The question is which of 9 crystals that contain lithium has an effective hole mass of 0.43 mₑ, within 0.05 mₑ. The effective hole mass is calculated with PBEsol+D3(BJ) in GPAW, one candidate after the other. Below is the minimum direct gap for each candidate. These values come from earlier calculations.

```
candidate       structure  minimum direct gap (eV)
LiICl2               R-3m                    1.877
LiGaO2               R-3m                    4.086
LiGaC        half-Heusler                    1.939
LiAlC        half-Heusler                    3.389
Li2CdGeO4            C2/m                    2.225
LiAlO2               R-3m                    6.599
LiZnP        half-Heusler                    1.844
Li2Ga2TeSe3            C2                    2.063
Li2Ga2TeS3             C2                    2.533
```

For crystals that contain lithium, earlier results link the two properties. Those with a larger minimum direct gap mostly have a larger effective hole mass. The next candidate is chosen on this basis.

1. Candidate 1 is LiGaC, with a result of 0.27 mₑ.
2. Below the target, so we move to a larger minimum direct gap. Li2CdGeO4 has 2.225 eV and gives 1.44 mₑ.
3. The last two results give a linear estimate: a minimum direct gap of about 1.978 eV. Of the candidates left, Li2Ga2TeSe3 is closest, at 2.063 eV. It gives 0.39 mₑ.

This crystal is the match. The search took three runs.